# Matching a desired Young's modulus within a set of crystals that contain fluorine

To find a crystal among 10 crystals that contain fluorine whose Young's modulus is 76.9 GPa, within 3.0 GPa, we run LDA calculations in GPAW for one candidate at a time.

The table below lists the mean nearest-neighbour distance of each candidate, taken from earlier calculations.

| candidate | structure | mean nearest-neighbour distance (Å) |
|---|---|---|
| NaF | zinc blende | 2.154 |
| CaAgTeF | P4/nmm | 2.587 |
| NaInF4 | R-3m | 2.143 |
| Li3HF2 | C2/c | 1.974 |
| PbClF | P4/nmm | 2.661 |
| Li6H5F | C2/m | 1.970 |
| Li2HF | C2/m | 1.970 |
| TaVF | Cm | 2.113 |
| CaClF | P4/nmm | 2.494 |
| NaTlF4 | R-3m | 2.196 |

Since earlier results for crystals that contain fluorine show that a larger mean nearest-neighbour distance mostly goes with a lower Young's modulus, this trend serves as a guide in the search. We begin with NaInF4, which gives 85.4 GPa. The value lies above the target, so the next candidate should have a larger mean nearest-neighbour distance. We choose NaTlF4 (2.196 Å) and obtain 75.2 GPa. It matches the target of 76.9 GPa, and the search stops with this crystal.